Which of 14 crystals that contain iron comes to a density of states near the Fermi level of 0.290 states/eV per atom, within 0.020 states/eV per atom, was determined through successive PBE calculations in CP2K, one candidate per run. The crystal structures used in these calculations had previously been relaxed with PBEsol.

The mean atomic mass of each candidate is already known and is listed in the following table.

```
candidate,structure,mean atomic mass (u)
MnFeB2,Pmc2_1,33.1
NaLiFe2As2,P4mm,48.6
BaFe2As2,I4/mmm,79.8
CaFe2As2,I4/mmm,60.3
Ti4FeCuIr2,R-3m,86.9
FeNi3B4,Cm,34.4
Fe2B,I4/mcm,40.8
FeCoCu,P3m1,59.4
ScFe2,cubic Laves,52.2
TaVFe2,P4/mmm,85.9
Mn3Fe3Sn2,P4mm,71.2
FeCo2Cu,P4/mmm,59.3
Ga2Fe3Mo3,R-3m,74.4
AlFe2BiO6,C2/m,44.4
```

Earlier results for crystals that contain iron show that those with a higher mean atomic mass mostly have a higher density of states near the Fermi level, and this trend guided the choice. For BaFe2As2, the first crystal calculated, the density of states near the Fermi level is 0.638 states/eV per atom. The value being too high, the search turns to AlFe2BiO6, which has a lower mean atomic mass (44.4 u). Its calculated value is 0.300 states/eV per atom. This crystal is therefore the one that was sought, and the search ended there.